### Band gap of crystals that contain rubidium: selection of a candidate

The question is which of 9 crystals that contain rubidium has a band gap within 0.06 eV of 5.52 eV. RPBE calculations in VASP are done for one candidate at a time. The crystal structures had been relaxed with PBE before these calculations.

Each candidate is listed below with its known mean atomic mass.

| candidate | mean atomic mass (u) |
|---|---|
| Rb2NiTe2 (Immm) | 96.97 |
| RbCdCl3 (cubic perovskite) | 60.85 |
| Rb2SnF6 (P-3m1) | 44.85 |
| Cs3Rb2Ca2As3 (Imm2) | 87.46 |
| Rb3Au3Sb2 (R-3m) | 136.35 |
| RbK3Cd4Cl12 (Im-3m) | 53.89 |
| Cs4RbCa2As3 (I4/mmm) | 92.20 |
| Rb3KCd4Cl12 (Im-3m) | 58.53 |
| RbKCd2Cl6 (P4/mmm) | 56.21 |

The choice was guided by earlier results for crystals that contain rubidium, in which a higher mean atomic mass mostly comes with a smaller band gap. Starting with RbKCd2Cl6, the calculated band gap is 1.94 eV. The value is below the target, and Rb2SnF6, with a lower mean atomic mass of 44.85 u, is tried next. It gives 5.49 eV. The result matches the target of 5.52 eV, so this is the crystal sought. The search took two runs.